## Screening crystals that contain platinum for a target net spin moment per atom

Among 9 crystals that contain platinum, which one has a net spin moment per atom equal to 0.65 μB, to within 0.05 μB? We answer this by calculating the net spin moment per atom of candidates in turn, using WC in Quantum ESPRESSO 7.5. It should be borne in mind that the atomic positions and cell shapes come from a prior relaxation with PBE.

For each candidate the density of states near the Fermi level has been calculated before, and the values are listed in the table.

```
candidate   structure  DOS within 0.2 eV of the Fermi level (states/eV per atom)
Co2Cu4PdPt       P4mm                                                       0.75
NiPt           P4/mmm                                                       1.50
MnFePt6        P4/mmm                                                       0.81
MnFe2Pt          P3m1                                                       1.26
CoNi2Pt          P4mm                                                       1.31
FePt           P4/mmm                                                       0.68
FeCo2Pt2       I4/mmm                                                       0.90
MnFeNi3Pt3       P4mm                                                       0.72
Fe5Co4Pt       P4/mmm                                                       0.66
```

Earlier results for crystals that contain platinum show that those with a higher density of states near the Fermi level mostly have a smaller net spin moment per atom. We use this to guide the choice.

The search opens with FePt, which gives 1.66 μB. Since the value is too high, we choose CoNi2Pt, with a higher density of states near the Fermi level of 1.31 states/eV per atom, and obtain 0.88 μB. Drawing a straight line through the two most recent results, we expect the target near a density of states near the Fermi level of 1.50 states/eV per atom. The closest remaining candidate is NiPt, at 1.50 states/eV per atom, which yields 0.54 μB. The search closes without a result. Both the rule used to choose candidates and the values computed so far point to a density of states near the Fermi level in the interval from 1.31 states/eV per atom to 1.50 states/eV per atom, and no candidate left untested lies in it. Of the crystals examined, NiPt came closest, at 0.54 μB.